Calculations with HSE06@PBE in GPAW were run to find the biaxial strain in the (0001) plane that brings the band gap of Zn2SeS (P6_3mc) to 2.32 eV, within 0.01 eV. With PBE, the crystal structures had been relaxed prior to the calculations reported here. At present, runs can be set up at 0, +1, +2 and +3 % only.

The search begins at 0 %, which gives 2.38 eV. Because the opening run already used the outermost setting and came out too high, the search could move in one direction only. The next run used +1 %, with the result 2.35 eV. Drawing a straight line through the last two results puts the target near +2.0 %, so the next run is at +2 %. It gives 2.32 eV. The target of 2.32 eV is met within the tolerance, and no further runs are needed.